## Solving for the share of Hf replaced by Zr at which HfNbN2 (P-6m2) reaches a target density

We seek the share of Hf replaced by Zr at which HfNbN2 (P-6m2) has a density of 8.35 g/cm³, within 0.20 g/cm³. The calculations use PBEsol in the unnamed plane-wave code. The available settings are 0, 25, 50, 75 and 100 %. No others can be used.

We start at 0 %. The result is 11.40 g/cm³. An extreme setting was tried first. The value there is too high. Only one direction is left open. Setting 50 % is run next. It yields 9.67 g/cm³.

The step helped, but not enough. We continue to 100 %. This gives 7.97 g/cm³. The results at 50 % and 100 % bracket the target. We try 75 %, which lies in between. The value is 8.82 g/cm³. The settings 75 % and 100 % are neighbours. The target 8.35 g/cm³ lies between their results. Neither result is within the tolerance. The closest is 100 %, with 7.97 g/cm³. A straight line between the two results reaches the target at about 89 %.